The aim here is to find the biaxial strain in the (111) plane at which the mean nearest-neighbour distance of Ge (Ia-3) equals 2.456 Å to within 0.001 Å. The calculations use PBEsol as implemented in GPAW 26.7.0. Calculations are available only at -3, -2, -1 and 0 %.

A first calculation at -2 % yields 2.452 Å. So far the value is too low. It is known that stretching a crystal usually moves its atoms apart. The next run accordingly used 0 % and obtained 2.460 Å.

From a linear estimate through the last two points, the target lies at about -1.0 %. The next run therefore uses -1 % and gives 2.456 Å. The value falls within the tolerance, which ends the search after three runs.